This section records a search for the strain along [100] under uniaxial stress that brings the volume per atom of Si2Ge (C2/m) to 21.193 Å³, with a tolerance of 0.030 Å³. All runs use SevenNet-l3i5 in SevenNet. Calculations are available only at the following settings: -3, -1.5, 0, +1.5 and +3 %.

Starting at 0 %, the result is 21.447 Å³. The next run uses -3 % and gives 21.138 Å³. This choice follows from the value so far being too high, since stretching a crystal usually gives it more volume. The target is enclosed by the runs at -3 % and 0 %, so the search moves to -1.5 %. This gives 21.293 Å³. The search ends without a suitable setting. The target of 21.193 Å³ lies between the results for the adjacent settings -3 % and -1.5 %, yet both fall outside the tolerance. The closer of the two is -3 %, with 21.138 Å³. A straight line between them reaches the target at roughly -2.5 %.

The table below lists every run described above, in the order in which it was carried out.

| strain (%) | volume per atom (Å³) |
|---|---|
| 0 | 21.447 |
| -3 | 21.138 |
| -1.5 | 21.293 |